### A scan over the pressure to reach a wanted minimum direct gap for Au2S (Pn-3m)

Using CP2K 2026.2 with PBE+D4, we search for the pressure at which Au2S (Pn-3m) has a minimum direct gap of 1.975 eV, to within 0.010 eV. Before these calculations, all structures had been relaxed with r2SCAN. Runs can be done at 0, 1, 2 and 4 GPa, but not at any setting in between or beyond.

The first run, at 4 GPa, gives 1.814 eV. Starting at one end of the range gave a value below what we want. From here the search can only go one way, so we try 1 GPa. The result is 1.971 eV. This lies within the tolerance, and we stop here after two runs.